Searching among crystals of space group Pmn2_1 that contain nitrogen for a target bulk modulus

Among 10 crystals of space group Pmn2_1 that contain nitrogen, one is sought with a bulk modulus of 189.4 GPa, within 5.0 GPa. Since each bulk modulus must be calculated with MACE-MPA-0 in MACE, the candidates are taken one by one. The formation energy of each candidate is known from earlier calculations and is listed in the following table.

```json
[
  {"candidate": "AlGaPN", "formation energy (eV/atom)": -0.489},
  {"candidate": "Al2PN", "formation energy (eV/atom)": -0.838},
  {"candidate": "ZrHfN", "formation energy (eV/atom)": -1.284},
  {"candidate": "ScInN2", "formation energy (eV/atom)": -0.800},
  {"candidate": "ZrHfCN", "formation energy (eV/atom)": -1.315},
  {"candidate": "ZrRuN", "formation energy (eV/atom)": -0.644},
  {"candidate": "Ga2PN", "formation energy (eV/atom)": -0.229},
  {"candidate": "HfTiN", "formation energy (eV/atom)": -1.282},
  {"candidate": "ZrVN", "formation energy (eV/atom)": -0.990},
  {"candidate": "HfTaN", "formation energy (eV/atom)": -1.106}
]
```

Earlier results for crystals of space group Pmn2_1 that contain nitrogen show that those with a higher formation energy mostly have a lower bulk modulus. This guides the choice of the next candidate. The first candidate is ZrRuN, and its bulk modulus comes out as 169.1 GPa. The value is below the target, which points to a lower formation energy. Accordingly, ScInN2 (formation energy −0.800 eV/atom) is calculated and gives 121.4 GPa. Against expectation, the result for ScInN2 is further from the target than before. Other factors besides the formation energy must play a role. We continue. Since the value lies below the target, HfTiN follows, with its lower formation energy of −1.282 eV/atom. It yields 191.2 GPa. With this value the target of 189.4 GPa is met within the tolerance, and this crystal is taken as the one sought.